### Finding the strain along [001] under uniaxial stress that gives AlFeCo2 (Heusler) a desired volume per atom

For AlFeCo2 (Heusler), the strain along [001] under uniaxial stress is sought at which its volume per atom comes to 11.284 Å³, within 0.007 Å³, by means of r2SCAN calculations performed with the unnamed plane-wave code. Calculations are available only at -3.6, -2.4, -1.2 and 0 %, so the answer can be given only in terms of these settings.

The search begins at 0 %, where the calculation yields 11.326 Å³. It is established that stretching a crystal usually gives it more volume. As the value found up to this point is too high, the search continued at -1.2 %, where the calculation gave 11.283 Å³. With this value inside the tolerance, the search is complete, having taken two runs in total. If one interpolates between the runs, exactly 11.284 Å³ is expected at about -1.17 %.